Adjusting strain along [0001] under uniaxial stress to reach a target mean nearest-neighbour distance in CdSn3S4 (R-3m)

For CdSn3S4 (R-3m), the strain along [0001] under uniaxial stress is sought at which the mean nearest-neighbour distance equals 2.8711 Å to within 0.0010 Å. The mean nearest-neighbour distance is calculated with PBE using VASP 6.6.1. It should be recorded that runs were possible at -3, -1.5, 0, +1.5 and +3 % and at no other settings.

At −1.5 %, the result was 2.8638 Å. It is known that stretching a crystal usually moves its atoms apart. As the present value is too low, the search moved to +1.5 %, which gave 2.8731 Å. The runs at −1.5 % and +1.5 % fall on either side of the target. The next calculation, at 0 %, gave 2.8682 Å. The target of 2.8711 Å is bracketed by the results for 0 % and +1.5 %, which are neighbours among the available settings. Both miss the tolerance, so no setting is accepted. The result for +1.5 % is the closest, at 2.8731 Å. By linear interpolation the target would be reached at about +0.9 %.

The following table lists the runs in the order of their execution.

| strain (%) | mean nearest-neighbour distance (Å) |
|---|---|
| −1.5 | 2.8638 |
| 1.5 | 2.8731 |
| 0 | 2.8682 |